There are 12 crystals of space group Fm-3m to choose from. We look for one with a minimum direct gap of 1.2 eV, within 0.1 eV. The minimum direct gap is calculated with r2SCAN in VASP, one candidate at a time.

For each candidate, the formation energy is already known from previous calculations. The table collects them.

```
candidate  formation energy (eV/atom)
Sr2TiPbO6                     −2.6637
Sr2TiGeO6                     −3.0232
ScTaPb2O6                     −2.6093
KScTi2O6                      −2.9803
Ca2ZrHfO6                     −3.5211
Rb2SiF6                       −3.4198
Sr2TiSnO6                     −2.9905
LaTaSn2O6                     −2.2186
Ba2InSbO6                     −2.4624
YAg3Br6                       −0.8847
Sr2HfSiO6                     −3.4508
La2ScGaO6                     −3.3474
```

Earlier data on crystals of space group Fm-3m help here. In these, the minimum direct gap is mostly smaller where the formation energy is higher. This tells us which candidate to try.

We start with Sr2HfSiO6. The result is 4.9 eV. The last result is too high. We therefore try LaTaSn2O6, whose formation energy of −2.2186 eV/atom is higher. This gives 1.6 eV. We are above the target. Next is YAg3Br6, with a higher formation energy of −0.8847 eV/atom. Its result is 1.2 eV. This is the crystal we were looking for. The search stops here.